PBE calculations in CP2K 2026.2, one candidate at a time, are used to find which of 8 crystals of space group P3m1 reaches a Fermi velocity of 6.9 ×10⁵ m/s within 0.2 ×10⁵ m/s. The calculations use structures previously relaxed with PBEsol. Each candidate's mean atomic mass is available beforehand:

```
candidate  mean atomic mass (u)
ZrHfCN                     73.9
TaSiN2                     59.3
AlCuPt                     95.2
MnCrBiP                    86.7
CrMoN2                     44.0
NiCuRu                     74.4
GaCuPtAs                  100.8
TiMoC                      51.9
```

For crystals of space group P3m1, earlier results link a higher mean atomic mass mostly to a higher Fermi velocity. This guides the selection. We start with MnCrBiP, whose Fermi velocity comes out as 3.2 ×10⁵ m/s. Too low. A higher mean atomic mass is needed, so GaCuPtAs (mean atomic mass 100.8 u) is calculated, giving 7.0 ×10⁵ m/s. This crystal meets the target of 6.9 ×10⁵ m/s, ending the search after two runs.